## Finding the pressure that gives NaH (rock salt) the band gap we want

Suppose we want the band gap of NaH (rock salt) to be 4.09 eV, give or take 0.02 eV. What pressure is needed? Calculations with PBEsol, using VASP 6.6.1, will tell us. Runs are possible at 0, 3, 6 and 12 GPa, and at no other settings in between or beyond these.

The first run, at 0 GPa, gives 3.60 eV. As the first run was made at an end of the range and fell short, there is just one direction left to explore. Trying 6 GPa gives 3.89 eV. A linear estimate from the last two runs points to about 10.1 GPa. The nearest setting we can use is 12 GPa, and it gives 4.09 eV. That falls within the tolerance, and the search is complete.